**Search for the share of Te replaced by Se that gives TiSn3Te4S4 (C2/m) a target lattice parameter b**

At which share of Te replaced by Se does TiSn3Te4S4 (C2/m) have a lattice parameter b of 7.8677 Å? A deviation of up to 0.0500 Å is accepted. The search uses PET-OMAD-S calculations run in UPET. The set of accessible settings is limited to 0, 25, 50, 75 and 100 %.

The first setting is 100 %. It yields 7.5964 Å.

Step one took the extreme setting. The value came out too low. This leaves settings on a single side. 75 % is chosen next. The result is 7.7369 Å.

The last two results define a straight line. It meets the target near 52 %. The next run is at 50 %, the nearest available setting, and gives 7.9006 Å.

The condition is fulfilled. No further runs are needed.